One candidate at a time, MACE-MPA-0 calculations in MACE give the maximum zone-centre phonon frequency without LO shift of 15 crystals that contain titanium until one reaches 547 cm⁻¹, within 20 cm⁻¹.

Earlier calculations give the mean nearest-neighbour distance of each candidate:

```
candidate   structure  mean nearest-neighbour distance (Å)
HfTi2SnO8          P2                               1.9661
TiTa2Ru3       P4/mmm                               2.7043
HfTi4Nb2N7        R3m                               2.1541
CaLaTi2O6       Fm-3m                               2.1252
TiSbTe2Se2         Pm                               2.6771
BaNaTiBiO6      F-43m                               2.1802
TiAlCuRh         P4mm                               2.5915
TiNbPC         P4/mmm                               2.3282
Ti2Al5Ni           P2                               2.6890
YTi2CoH6         Amm2                               1.8257
HfTiCo4Ge4       Cmmm                               2.4236
TiNbCo6        P4/mmm                               2.5495
TiNbSiC           R3m                               2.2827
TiNb2Ru3       P4/mmm                               2.7027
Sr2ZrTiS6      P4/mmm                               2.6111
```

For crystals that contain titanium, a larger mean nearest-neighbour distance has mostly come with a lower maximum zone-centre phonon frequency without LO shift in earlier results, and the choice uses this. First up: TiNb2Ru3. Result: 262 cm⁻¹. Too low. A crystal with a smaller mean nearest-neighbour distance comes next: HfTiCo4Ge4, at 2.4236 Å. It gives 341 cm⁻¹. The last result is below the target, so the search moves to a smaller mean nearest-neighbour distance. BaNaTiBiO6, with 2.1802 Å, gives 708 cm⁻¹. Linear estimate from the last two results: a mean nearest-neighbour distance near 2.2870 Å. Of the remaining candidates, TiNbSiC, at 2.2827 Å, comes nearest. Result: 546 cm⁻¹. With this result, the crystal sought is identified.